We want the biaxial strain in the (0001) plane that brings the mean nearest-neighbour distance of Ti4CrC5 (R-3m) to 2.1172 Å, to within 0.0007 Å. Calculations with MACE-MPA-0 in MACE 0.3.16 are used to find it. Only the settings -1.5, -1, -0.5 and 0 % can be used for runs.

A first run at 0 % yields 2.1225 Å.

So far the result is too high, and stretching a crystal usually moves its atoms apart. The search therefore moves to -0.5 %, on the side that corrects this, and obtains 2.1176 Å.

With that, the target is reached within the tolerance and the workflow stops.